To find the pressure that brings the lattice parameter b of Ni3PdSi3Ge (Pm) to 3.347 Å (within 0.004 Å), I ran a series of PBE calculations in CP2K. The only settings I can do runs at are 0, 4, 8, 12 and 16 GPa.

My first run was at 0 GPa, which gives 3.419 Å. The result so far is too high, and pressure usually shortens the lattice parameters. That points to 8 GPa, and the run there gave 3.368 Å. Fitting a straight line to the last two points puts the target near 11.3 GPa, so I ran the closest available setting, 12 GPa, and got 3.348 Å. Since this is within the tolerance, I ended the search here.